Which pressure brings the volume per atom of SrFe2As2 (I4/mmm) to 16.181 Å³, within 0.100 Å³? Calculations with r2SCAN in GPAW can answer this. No settings other than 0, 2.5, 5 and 10 GPa can be used for the runs.

At 2.5 GPa, the calculation gives 17.582 Å³.

Because pressure lowers the volume per atom, and the current value is too high, the appropriate next step is 10 GPa. The run there gives 16.151 Å³. With the result inside the tolerance, the search stops at this point.